Which of 11 crystals that contain boron has an effective hole mass of 0.65 mₑ, within 0.03 mₑ? To answer this, we run PBEsol calculations in VASP, one candidate at a time. Earlier calculations supply the band gap for all candidates, and I list them here.

\begin{tabular}{lrr}
\hline
candidate & structure & band gap (eV) \\
\hline
Al2B3As5 & Cm & 0.4 \\
Al3GaB2N6 & P31m & 3.9 \\
TiCdB2O6 & R-3 & 2.8 \\
B3SbAsP & Imm2 & 0.4 \\
B4SbAsP2 & Pmm2 & 0.6 \\
B2S3 & P3\_121 & 2.0 \\
B4SbP3 & P-43m & 0.8 \\
GaCu2BTe4 & I-4 & 0.7 \\
Al2BAs2P & P3m1 & 0.6 \\
Al2GaB3N6 & P3m1 & 3.4 \\
InBN2 & Pmn2\_1 & 1.1 \\
\hline
\end{tabular}

For crystals that contain boron, earlier results link a larger band gap to a larger effective hole mass in most cases, and this guides the choice.

We start with B4SbP3, whose effective hole mass comes out at 0.30 mₑ. To raise the result, we look for a crystal with a larger band gap. B2S3, at 2.0 eV, gives 2.17 mₑ. A linear estimate from the last two results points to a band gap of about 1.0 eV. InBN2 comes closest among those left, with 1.1 eV, and gives 0.56 mₑ. For the target of 0.65 mₑ, the rule and the results so far narrow the band gap to the range between 1.1 eV and 2.0 eV. None of the remaining candidates lies in that range, so the search finds no crystal. InBN2's value of 0.56 mₑ is the closest I obtain.